I wanted to find the biaxial strain in the (001) plane at which FeNi2Pt (Pmmm) has a volume per atom of 12.457 Å³, give or take 0.020 Å³, and used MACE-MPA-0 in MACE to get there. Runs are only possible at -0.8, 0, +0.8 and +1.6 %, so I'll stick to those.

At 0 % the first calculation gives 12.558 Å³. At this point the value is too high. Since stretching a crystal usually gives it more volume, I moved to -0.8 %, which gave 12.449 Å³. That meets the target within the tolerance, after two runs. Between the runs, an interpolation puts exactly 12.457 Å³ at about -0.741 %.